Which of 12 crystals that contain indium has an effective electron mass of 0.10 mₑ, within 0.02 mₑ? We calculate the effective electron mass for one candidate at a time with PBE in SIESTA. The geometries used here come from earlier relaxations with PBEsol.

Earlier calculations give the band gap for every candidate. These values are collected in the following table.

```
candidate            band gap (eV)
AlGaIn6N8 (Cm)                 0.5
Sc2Al2InN5 (C2/m)              1.8
ScInN2 (Cm)                    1.5
YInN2 (Cm)                     1.2
Zn2Al3InO8 (R-3m)              2.9
CaIn2Se4 (Aem2)                1.5
Al2GaInSbAs3 (P2_1)            0.8
Sc2AlGa4InO12 (P1)             2.7
In2PO5 (P-1)                   2.3
Ga2InP3 (P3m1)                 1.1
NbInS2O2 (P2_1)                1.5
ScInCd3O6 (R3m)                0.6
```

For crystals that contain indium, earlier results link a larger band gap to a larger effective electron mass in most cases. The choice of candidates follows this rule.

The first candidate is Al2GaInSbAs3. Its effective electron mass comes out as 0.07 mₑ. This is too low, so the next candidate has a larger band gap: Ga2InP3, with 1.1 eV. It gives 0.10 mₑ. The search ends with this crystal, which meets the target after two runs.